Among 12 crystals that contain copper, a crystal is sought whose Fermi velocity lies within 0.3 ×10⁵ m/s of 6.0 ×10⁵ m/s. The Fermi velocity is obtained candidate by candidate from LDA calculations in VASP 6.6.1. For each candidate, the volume per atom has been determined in earlier calculations. These values are as follows.

| candidate | structure | volume per atom (Å³) |
|---|---|---|
| CoNiCu2 | P4mm | 10.470 |
| Cu3Sn | Fm-3m | 13.482 |
| ScInCu2 | Heusler | 15.246 |
| TiCoCu2 | P4mm | 11.732 |
| Cu2AgSb | F-43m | 15.684 |
| AlCuPt2 | I4/mmm | 13.390 |
| GaCuSe2 | P4/mmm | 17.338 |
| MnNi2Cu | Cmmm | 10.539 |
| CuMo | P4/mmm | 13.067 |
| TiCu | WC type | 13.216 |
| NiCu2Sn | F-43m | 12.916 |
| NbCuPtRu | P4mm | 14.251 |

Earlier results for crystals that contain copper show that those with a larger volume per atom mostly have a higher Fermi velocity, and this guides the choice of candidates.

1. The search started from NbCuPtRu, for which the calculated Fermi velocity is 3.5 ×10⁵ m/s.
2. Because the result is too low, a candidate with a larger volume per atom followed, namely Cu2AgSb with 15.684 Å³. The calculated value is 6.4 ×10⁵ m/s.
3. A linear estimate from the last two results suggests a volume per atom of roughly 15.486 Å³. The closest remaining candidate is ScInCu2, with 15.246 Å³, whose calculation yielded 6.0 ×10⁵ m/s.

This crystal is therefore the one sought, and the search is concluded after three runs.